Picking a crystal by its effective electron mass from among crystals of three elements

Which of 13 crystals of three elements has an effective electron mass of 0.32 mₑ, within 0.03 mₑ? I calculated the effective electron mass with r2SCAN+D3(BJ)-ATM in the unnamed plane-wave code, one candidate at a time.

I started from earlier calculations, which provide the minimum direct gap of every candidate, as listed below.

| candidate | structure | minimum direct gap (eV) |
|---|---|---|
| Zn4TeSe3 | P3m1 | 1.08 |
| V2Pd3S8 | P-3m1 | 1.53 |
| Bi2SeO6 | Ccce | 2.77 |
| Zr3HfO8 | C222 | 4.63 |
| Si3SnO8 | Immm | 4.63 |
| Ba3Zr2S7 | I4/mmm | 1.11 |
| Al3Sb2As | P3m1 | 0.72 |
| SnSeS | P3m1 | 1.78 |
| AlIn3P4 | P-43m | 1.76 |
| MgSiO3 | C2/m | 5.84 |
| In5As4P | I-4 | 0.33 |
| SrMgO2 | P4/mmm | 2.74 |
| LaCuO2 | P6_3/mmc | 2.76 |

In earlier results for crystals of three elements, a larger minimum direct gap is mostly paired with a larger effective electron mass. I used that pattern to decide which candidate to try.

1. The first candidate is Zn4TeSe3, and its effective electron mass comes out as 0.13 mₑ.
2. The result is below the target, so I picked SrMgO2, whose minimum direct gap is larger at 2.74 eV. It gives 0.31 mₑ.

This crystal fits the target of 0.32 mₑ, and I stopped there after two runs.